**Looking through crystals with the cubic perovskite structure for the right elastic constant C44**

My goal was to find, among 11 crystals with the cubic perovskite structure, one whose elastic constant C44 comes to 21.14 GPa within 3.00 GPa. I ran PBE calculations in VASP for one candidate at a time. I already had the formation energy of every candidate from previous calculations, listed below.

| candidate | formation energy (eV/atom) |
|---|---|
| RbPbI3 | -1.064 |
| CsHgF3 | -1.987 |
| CaSnO3 | -2.098 |
| SrTiO3 | -3.161 |
| CsMnF3 | -2.547 |
| CsBaI3 | -1.767 |
| RbHgBr3 | -1.027 |
| SrSnO3 | -2.176 |
| CaHfO3 | -3.264 |
| MnTlF3 | -2.155 |
| TiInO3 | -2.074 |

Earlier results for crystals with the cubic perovskite structure show that those with a higher formation energy mostly have a lower elastic constant C44, so I used that to guide my choice.

1. I began with RbPbI3 and found an elastic constant C44 of 2.95 GPa.
2. Too low. Next I took CsBaI3, whose formation energy is lower (-1.767 eV/atom), and got 1.84 GPa.
3. This didn't follow the rule: CsBaI3 took me further from the target. Evidently formation energy doesn't decide everything, so I continued. As the last result was too low, the search moved to a lower formation energy and took MnTlF3 (-2.155 eV/atom), giving 22.27 GPa.

That makes this the crystal I was after, matching 21.14 GPa closely enough.